### Screening crystals that contain strontium for a target band gap

Among 11 crystals that contain strontium, one with a band gap of 1.773 eV, within 0.100 eV, was sought. Candidates were calculated one after another with r2SCAN, using the unnamed plane-wave code.

Each candidate's mean atomic mass had been known before the search and is given here.

| candidate | mean atomic mass (u) |
|---|---|
| SrSnS2 (P2_1/c) | 67.61 |
| SrZnSn2O6 (P4/mmm) | 48.64 |
| SrRh2P2 (I4/mmm) | 71.08 |
| SrMgCu2P2 (P-3m1) | 50.16 |
| Sr2HfTiO6 (Amm2) | 49.76 |
| BaSr2CaSb2O (I4mm) | 87.45 |
| Sr4AlSbO8 (C2/m) | 44.80 |
| BaSrZrSnO6 (F-43m) | 53.09 |
| BaSrTa2O6 (P4/mmm) | 68.28 |
| Sr2HgPt (R3m) | 142.73 |
| SrAg2O2 (I4_1/amd) | 67.07 |

The search was guided by a trend seen earlier for crystals that contain strontium: where the mean atomic mass was higher, the band gap was mostly smaller. For the first candidate, SrSnS2, the result was 1.549 eV. The result was too low, so a crystal with a lower mean atomic mass was taken next: SrAg2O2, whose mean atomic mass is 67.07 u. It gave 1.792 eV. This was the crystal sought, and the search ended after two runs.